**Finding the pressure that gives Ti2SiPbO8 (P3m1) a chosen band gap**

We want the pressure at which Ti2SiPbO8 (P3m1) has a band gap of 4.05 eV, give or take 0.02 eV, and find it with PBEsol0 in the unnamed plane-wave code. Structures were not relaxed in these runs but taken from a prior relaxation with PBEsol. Only the settings 0, 1, 2, 3 and 4 GPa are available for runs.

Starting at 0 GPa, the result is 3.98 eV. With the first run at the end of the available range and its result too low, the search can only move one way. Next is 1 GPa, which gives 4.10 eV. Since 0 GPa and 1 GPa are next to each other among the settings and the target of 4.05 eV lies between their results, there is nothing further to try. Neither is within the tolerance. The nearer result is 4.10 eV, for 1 GPa, and a straight line between the two reaches the target at about 0.6 GPa.